The target is a net spin moment per atom of 0.129 μB, within 0.008 μB. The candidates are 9 crystals of space group Pm-3. Each run uses PBE in VASP 6.6.1 on one candidate.

The mean nearest-neighbour distance of each candidate is known from earlier calculations. The table lists these values.

```
candidate  mean nearest-neighbour distance (Å)
CoIrW6                                   2.548
AlCoMo6                                  2.529
V6AlIn                                   2.413
V6GaPb                                   2.403
Mn6AlIn                                  2.255
CoIrMo6                                  2.517
Ti6GaPb                                  2.623
V6AuSi                                   2.409
V6NiSi                                   2.406
```

Among crystals of space group Pm-3, a larger mean nearest-neighbour distance mostly goes with a smaller net spin moment per atom. The search uses this to pick candidates.

CoIrMo6 is calculated first. It gives 0.237 μB. Too high a value calls for a larger mean nearest-neighbour distance. The next candidate is Ti6GaPb, at 2.623 Å. The result is 0.067 μB. By a straight line through the last two points, the target lies near a mean nearest-neighbour distance of 2.584 Å. Of the candidates left, CoIrW6 is closest, with 2.548 Å. It yields 0.131 μB. This value is close enough to the target. No further crystal is checked.